Calculations with PBE in VASP 6.6.1 serve to locate the biaxial strain in the (11-20) plane at which GaP (R-3m) reaches a density of 3.858 g/cm³, within 0.009 g/cm³. Runs are possible at -1, 0, +1 and +2 % only, so the answer has to be one of these settings.

At 0 %, the first run yields 3.982 g/cm³. The value so far is too high. Since stretching a crystal usually lowers its density, the next setting is +2 %, which gives 3.858 g/cm³. Here the target of 3.858 g/cm³ is met within the tolerance, after two runs in total.